## Search over biaxial strain in the (001) plane for a chosen band gap in YSc2In2N5 (Imm2)

The question is which biaxial strain in the (001) plane gives YSc2In2N5 (Imm2) a band gap of 1.285 eV, within 0.002 eV. It is answered by calculations with PBE, carried out in VASP. All crystal structures were relaxed beforehand with PBEsol. Calculations are available only at the following settings: -0.8, 0, +0.8 and +1.6 %.

The search begins at 0 %, which gives 1.237 eV.

The value is too low. As a single run gives no direction, a second is made at +0.8 %, giving 1.285 eV. This is within the tolerance, and the search ends after two runs.